Which of 14 crystals of three elements has a formation energy of -1.3159 eV/atom, within 0.1000 eV/atom, is determined by calculating the formation energy of one candidate at a time with SevenNet-0 in SevenNet 0.13.0. Earlier calculations give the following values of mean nearest-neighbour distance for the candidates.

```
candidate  structure  mean nearest-neighbour distance (Å)
Cr3GaP         Pm-3m                               2.2883
Hf3GeO8         Cmmm                               2.1589
In2SbAs         P3m1                               2.7309
Li2Au3Sn        C2/m                               2.7858
MgGe2O5          P-1                               1.8378
HfTaN2        P4/mmm                               2.2386
La3LuO6         P3m1                               2.3546
Ge6SeS5         P2/m                               2.5959
VBeFe2       Heusler                               2.3818
MgSiO3          Ibam                               1.6982
LiSc2Ru      Heusler                               2.8350
LaAl3Cu         I4mm                               2.6045
ZrHf3O8           P1                               2.0886
Ba2MgS3          P-6                               2.6212
```

For crystals of three elements, earlier results indicate that the formation energy is mostly higher where the mean nearest-neighbour distance is larger. This trend is used to select the next candidate. Starting with VBeFe2, the calculated formation energy is -0.2975 eV/atom. Since the value exceeds the target, the search moves to a smaller mean nearest-neighbour distance and takes Hf3GeO8 (2.1589 Å). Its result is -2.8741 eV/atom. A straight line through the last two results places the target at a mean nearest-neighbour distance of about 2.2937 Å. Of the remaining candidates, Cr3GaP comes closest, at 2.2883 Å, and gives 0.1721 eV/atom. From the last two results, a linear estimate locates the target at a mean nearest-neighbour distance of about 2.2251 Å. HfTaN2, at 2.2386 Å, is the closest candidate left and gives -1.3511 eV/atom. With this result the target of -1.3159 eV/atom is met within the tolerance, and the search among the crystals ends here.